## Finding the strain along [001] under uniaxial stress that brings TiCo2 (cubic Laves) to a chosen density

At which strain along [001] under uniaxial stress does the density of TiCo2 (cubic Laves) reach 7.857 g/cm³, within 0.008 g/cm³? Calculations with PBEsol in VASP answer this. Only the settings -3, -1.5, 0, +1.5 and +3 % are available for calculation.

We start at −1.5 % and obtain 7.897 g/cm³. The value so far is too high. Since stretching a crystal usually lowers its density, the next run moves to +1.5 %, which gives 7.811 g/cm³. Drawing a straight line through the two latest points puts the target near −0.1 %. At 0 %, the nearest setting we can use, the value is 7.856 g/cm³. The run at 0 %, with 7.856 g/cm³, meets the target of 7.857 g/cm³. The search takes three runs.

The table that follows brings the runs together in the order in which we performed them.

```
strain (%)  density (g/cm³)
−1.5                  7.897
1.5                   7.811
0                     7.856
```